## Which pressure gives La2ScFeO6 (P4/mmm) the volume per atom I want

To find the pressure at which the volume per atom of La2ScFeO6 (P4/mmm) comes to 11.891 Å³, give or take 0.030 Å³, I did a series of PBE runs in GPAW 26.7.0. I have 0, 3, 6 and 9 GPa to choose from when setting up runs, and nothing in between.

I started at 0 GPa, which gives 12.483 Å³. The result so far is too high. Since pressure lowers the volume per atom, I moved to 6 GPa, which gives 12.062 Å³. Drawing a straight line through the last two results puts the target near 8.4 GPa. So next is 9 GPa, giving 11.880 Å³. This meets the target of 11.891 Å³ within the tolerance, and I stopped after three runs.